### Strain along [0001] under uniaxial stress as a control on the volume per atom of TaCr3CN3 (P3m1)

I sought the strain along [0001] under uniaxial stress at which the volume per atom of TaCr3CN3 (P3m1) comes to 8.90 Å³ with a tolerance of 0.01 Å³, running PET-MAD-S 1.6 calculations in UPET at several settings. Calculations are available only at the following settings: -1.6, -0.8, 0, +0.8 and +1.6 %.

The first run, at −1.6 %, gives 8.82 Å³. The value so far is too low. Since stretching a crystal usually gives it more volume, I move to 0 %, which gives 8.91 Å³.

That is close enough to 8.90 Å³, and the search is complete. Interpolation between the calculated points places exactly 8.90 Å³ at approximately −0.178 %.